A target mean nearest-neighbour distance for Ti3MoN2 (Imm2): search over the strain along [010] under uniaxial stress

The task is set for Ti3MoN2 (Imm2). At which strain along [010] under uniaxial stress does its mean nearest-neighbour distance come to 2.0129 Å, within 0.0005 Å? Calculations with PET-OMAD-S in UPET are used to answer this. Available settings: -1.5, -0.75, 0, +0.75 and +1.5 %. No other settings can be run.

The starting point is 0 %. There, 2.0141 Å is found. This is too high. From one run, the direction is not known. So a second run is made at +0.75 %. It gives 2.0115 Å. No setting meets the tolerance. The target of 2.0129 Å lies between the results of 0 % and +0.75 %, which are neighbours among the available settings. Neither result is close enough. The nearest is obtained with 0 %, at 2.0141 Å. A straight line between the two results reaches the target at about +0.35 %.